Adjustment of biaxial strain in the (0001) plane to obtain a given minimum direct gap in Al5GaAs3P3 (P3m1)

Calculations with PBEsol+D3(BJ) in GPAW are used to identify the biaxial strain in the (0001) plane that brings the minimum direct gap of Al5GaAs3P3 (P3m1) to 1.290 eV, within 0.030 eV. Calculations can be performed only at the following settings: -2, -1, 0, +1 and +2 %.

The starting point is −2 %, which gives 1.835 eV.
Because the initial run employed an extreme setting and its result exceeded the target, the search can continue in one direction only. The setting −1 % is taken next and yields 1.734 eV.
The direction of the last step was correct, but its size was insufficient, so a run at +1 %, beyond the previous setting, follows. It gives 1.504 eV.
A straight line through the last two runs reaches the target at about +2.9 %. The nearest available setting is +2 %, which gives 1.279 eV.
The result is therefore close enough to the target of 1.290 eV, and the search ends after four runs.